The task is to find, among 13 crystals of space group R3m, one whose minimum direct gap is 1.36 eV within 0.20 eV. The minimum direct gap comes from HSE06 calculations in the unnamed code, run for one candidate at a time. Before these calculations, the structures had been relaxed with PBE. For each candidate the mean atomic mass is already available, as listed here.

| candidate | mean atomic mass (u) |
|---|---|
| MgAlInO4 | 32.87 |
| Li4CuAgAs2 | 43.63 |
| SiC3 | 16.03 |
| HgSnCO | 86.83 |
| InGaZnO4 | 44.85 |
| Si9Ge | 32.54 |
| ZrSi4C5 | 26.36 |
| Zn2Al2CdO6 | 35.74 |
| GaIn3As2P2 | 78.25 |
| Ga5As4P | 67.93 |
| ZnS | 48.72 |
| Al5As2P3 | 37.77 |
| In4CdAs4S | 90.34 |

In earlier results for crystals of space group R3m, the mean atomic mass and the minimum direct gap mostly move in opposite directions. A higher mean atomic mass therefore points to a smaller minimum direct gap, and that guides the choice.

1. For Zn2Al2CdO6, the first candidate, the result is 2.19 eV.
2. The last result lies above the target. Going to a higher mean atomic mass, the choice is InGaZnO4 with 44.85 u, giving 2.79 eV.
3. Against the rule of thumb, InGaZnO4 took the value further from the target. Clearly the mean atomic mass does not decide everything, and the search continues. To bring the value down, the next candidate has a higher mean atomic mass: Ga5As4P (67.93 u). The result is 1.25 eV.

That matches the target within the tolerance, so the search stops with this crystal.